Finding the biaxial strain in the (001) plane that gives Cs2TlBiBr6 (Fm-3m) a target minimum direct gap

We want to find the biaxial strain in the (001) plane that brings the minimum direct gap of Cs2TlBiBr6 (Fm-3m) to 1.86 eV, give or take 0.01 eV, using PBE in PySCF. Runs can be done at -0.75, 0, +0.75 and +1.5 %, but not at any setting in between or beyond.

The first run, at 0 %, gives 1.77 eV. The value is below the target, but one run alone cannot tell us which way to move. A second run at −0.75 % gives 1.68 eV.

From a straight line through the two latest results, the target should be reached at about +0.75 %. Running at +0.75 %, the nearest option, gives 1.81 eV. A linear estimate from the last two runs points to about +1.33 %. We use +1.5 %, the nearest setting we can run, and obtain 1.86 eV. This result is close enough, so no further runs are needed.

All runs from this study are collected in the following table, from first to last.

```
strain (%)  minimum direct gap (eV)
0                              1.77
−0.75                          1.68
0.75                           1.81
1.5                            1.86
```